Selecting from films that contain tin by surface energy

Of 12 films that contain tin, one was sought with a surface energy of 0.235 J/m², within 0.020 J/m². The surface energy was calculated candidate by candidate, using PET-OMat-S in UPET 0.3.1. For each candidate the mean nearest-neighbour distance had been calculated before. The table gives these values.

| candidate | crystal structure | film | mean nearest-neighbour distance (Å) |
|---|---|---|---|
| PdPt2Sn6(10-10) | P-3m1 | 15.7 Å | 2.7800 |
| HgSnN2(11-20) | P3m1 | 5.3 Å | 2.0646 |
| CdSn2Te3(10-10) | P-3m1 | 11.6 Å | 2.9842 |
| Li2SnPb(110) | Heusler | 5.0 Å | 3.0072 |
| CdSnTe3(11-20) | R3m | 6.5 Å | 2.8001 |
| SiGe3SnPb2C(010) | Amm2 | 20.7 Å | 2.3800 |
| GeSnTe2(010) | Cm | 6.4 Å | 2.7866 |
| Ni3Sn4(001) | C2/m | 5.0 Å | 2.5836 |
| AuSn(110) | P4/mmm | 4.9 Å | 2.9330 |
| TiSnS4(110) | Imma | 10.0 Å | 2.3918 |
| GeSnO4(010) | Cmmm | 13.1 Å | 1.9565 |
| CuAgAu2Sn2(100) | Immm | 6.0 Å | 2.7194 |

The next candidate was chosen using earlier results for films that contain tin, in which a larger mean nearest-neighbour distance mostly came with a lower surface energy.

1. Run 1 was on PdPt2Sn6(10-10). The surface energy came to 0.595 J/m².
2. Above target, so the search went to CdSn2Te3(10-10), whose mean nearest-neighbour distance of 2.9842 Å is larger. Result: 0.224 J/m².

Done: CdSn2Te3(10-10), at 0.224 J/m², met the target after two runs in all.